We want to find the pressure at which Hf3SiO8 (P2/m) has a volume per atom of 10.96 Å³, to within 0.03 Å³, using PBEsol calculations in Quantum ESPRESSO. Calculations are available only at the following settings: 0, 4, 8 and 12 GPa.

Starting at 0 GPa, the result is 11.31 Å³. With the result too high, we can rely on a simple physical fact: pressure lowers the volume per atom. The setting that this suggests next is 4 GPa, and it gives 11.12 Å³. Drawing a straight line through the two most recent results, the target lies at roughly 7.4 GPa. At the nearest setting, 8 GPa, the result is 10.95 Å³. With that, the target is met within the tolerance, and the search ends.